Which of 13 crystals that contain calcium has a volume per atom of 12.13 Å³, within 0.90 Å³? We calculate the volume per atom for one candidate at a time, using PBE in SIESTA.

Each candidate comes with a known mean atomic mass, as listed here.

| candidate | structure | mean atomic mass (u) |
|---|---|---|
| Ca2BrF3 | R3m | 36 |
| Ca3CdPt3Pb | R-3m | 128 |
| CaCdI2F2 | R-3m | 74 |
| CaHgI2F2 | R-3m | 89 |
| CaLaSn2O6 | R32 | 51 |
| SrCaZr2O6 | P4/mmm | 41 |
| CaAl2Ga2 | C2/m | 47 |
| CaTi2SnO6 | Fm-3m | 35 |
| CaLa2HfZn4 | R-3m | 95 |
| SrCaCd2O4 | P4/mmm | 52 |
| Ca2ZrPtO6 | C2/m | 46 |
| CaNiCl5 | C2/c | 39 |
| CaLi9Co2 | P6/mmm | 18 |

For crystals that contain calcium, earlier results suggest a pattern. Where the mean atomic mass is higher, the volume per atom is mostly larger as well. We let this guide the search. We begin with CaLaSn2O6. Its volume per atom comes out as 14.56 Å³. That is too high, so next we pick a crystal with a lower mean atomic mass: SrCaZr2O6, at 41 u. It gives 14.40 Å³. The value is above the target. We therefore choose CaTi2SnO6, which has a lower mean atomic mass of 35 u, and obtain 12.01 Å³. That is close enough to 12.13 Å³, and the search ends with this crystal.